Locating the biaxial strain in the (0001) plane at which GeTe (R3m) reaches a target strain normal to the plane

At which biaxial strain in the (0001) plane does the strain normal to the plane of GeTe (R3m) reach -1.4 %, within 0.1 %? This is answered with PBEsol calculations in GPAW. Runs are available only at -1.5, -0.75, +0.75 and +1.5 %.

The first run, at -1.5 %, gives 1.4 %. The last result was too high. Given that a crystal that is stretched in a plane usually gets thinner across it, -0.75 % is chosen next. It yields 0.7 %. From a straight line through the two latest results, the target is expected near +1.50 %. At +1.5 %, the nearest setting available, the result is -1.3 %. The target was -1.4 %. This result is within tolerance, and the search stops here.

Complete run log, in sequence:

```
strain (%),normal strain (%)
-1.5,1.4
-0.75,0.7
1.5,-1.3
```